For MnAl (CsCl type), the strain along [111] under uniaxial stress required for a volume per atom of 12.477 Å³ within 0.010 Å³ is located by successive WC runs in Quantum ESPRESSO 7.5. Calculations are available only at the following settings: -1.5, -0.75, 0, +0.75 and +1.5 %.

The first run, at -0.75 %, gives 12.355 Å³.

It is known that stretching a crystal usually gives it more volume. As the value so far is too low, the search moves to 0 %, which gives 12.405 Å³.

From a straight line through the last two runs, the target lies at about +1.08 %. The run at +0.75 %, the closest available setting, gives 12.455 Å³.

The step went the right way but fell short. A run further on, at +1.5 %, yields 12.507 Å³.

No setting meets the tolerance. The target of 12.477 Å³ lies between the results for +0.75 % and +1.5 %, which are neighbouring settings, but neither result is close enough. The closest is +0.75 %, at 12.455 Å³. Linear interpolation between the two places the target at about +1.07 %.

The complete run sequence, in order of execution, is given below.

```
strain (%)  volume per atom (Å³)
-0.75                     12.355
0                         12.405
0.75                      12.455
1.5                       12.507
```